Minimum direct gap of GaAlP2 (Cm) as a function of strain along [010] under uniaxial stress: locating a target value

This section determines, by r2SCAN calculations in VASP 6.6.1, the strain along [010] under uniaxial stress that brings the minimum direct gap of GaAlP2 (Cm) to 1.767 eV with a tolerance of 0.010 eV. Calculations can be run only at the following settings: -1.2, 0, +1.2 and +2.4 %.

Starting at +1.2 % yields 1.904 eV.

Too high so far. A second run, needed to establish the direction, is made at +2.4 % and returns 1.767 eV.

That lies within tolerance of the target of 1.767 eV, and the search stops after two runs.